## Search among tungsten vacancies in crystals that contain sulfur for a specified defect formation energy

Target: a defect formation energy of 3.2 eV, within 0.1 eV, among 14 tungsten vacancies in crystals that contain sulfur. Each candidate is calculated in turn with rev-vdW-DF2 in VASP.

Known values of the maximum shift of a host atom, from earlier calculations, are as follows.

| candidate | crystal structure | defect | max. shift of a host atom (Å) |
|---|---|---|---|
| W3MoS8 | Pmm2 | W vacancy (site 3 of 3), cell of 23 atoms | 0.079 |
| W3Se2S4 | Cm | W vacancy (next to 5 S and 1 Se), cell of 26 atoms | 0.178 |
| WSeS | Pm | W vacancy (next to 2 S and 4 Se), cell of 23 atoms | 0.517 |
| W2Mo2SeS7 | P3m1 | W vacancy (next to 3 S and 3 Se), cell of 35 atoms | 0.137 |
| WMoTe2S2 | P3m1 | W vacancy, cell of 23 atoms | 0.335 |
| W3MoSe4S4 | Pmm2 | W vacancy (site 1 of 3), cell of 23 atoms | 0.068 |
| TaWSe2S2 | P3m1 | W vacancy, cell of 23 atoms | 0.116 |
| NbW2MoS8 | Pmm2 | W vacancy (site 1 of 2), cell of 23 atoms | 0.095 |
| W2Te2SeS | P3m1 | W vacancy (next to 3 S and 3 Se), cell of 23 atoms | 0.125 |
| W2TeS3 | P3m1 | W vacancy (next to 6 S), cell of 23 atoms | 0.090 |
| W2Se3S | P-3m1 | W vacancy (next to 6 Se), cell of 35 atoms | 0.047 |
| W2TeSe2S | P3m1 | W vacancy (next to 3 Se and 3 Te), cell of 23 atoms | 0.351 |
| WMoSe3S | P3m1 | W vacancy, cell of 23 atoms | 0.050 |
| W2Mo2Te7S | Pm | W vacancy (10-fold site), cell of 23 atoms | 0.429 |

Among tungsten vacancies in crystals that contain sulfur, a larger maximum shift of a host atom has mostly gone with a lower defect formation energy in earlier results, and the search uses this as a guide.

A first calculation for the W vacancy in W2Mo2Te7S returns 2.7 eV.

That is too low, so a crystal with a smaller maximum shift of a host atom is next: the W vacancy in W2TeSe2S, with a maximum shift of a host atom of 0.351 Å. It gives 3.0 eV.

Drawing a straight line through the last two points places the target near a maximum shift of a host atom of 0.299 Å. The W vacancy in WMoTe2S2 (0.335 Å) is nearest among those left and gives 3.2 eV.

This is the crystal the search was looking for, so it ends here.